Here is a search problem. For Ba2LaCu3O7 (Pmmm), at which pressure does the lattice parameter b come to 3.89 Å within 0.01 Å? The runs use r2SCAN in VASP. Keep in mind that results can be obtained for 0, 2.5, 5, 7.5 and 10 GPa only, so those are the settings we can check.

We start at 0 GPa. The result is 3.93 Å. The value so far is too high. Since pressure usually shortens the lattice parameters, the next setting should be 2.5 GPa. It gives 3.91 Å. The last two runs define a straight line that meets the target at around 5.0 GPa. At 5 GPa, the closest setting, we get 3.89 Å. This meets the target of 3.89 Å within the tolerance, which took three runs in all.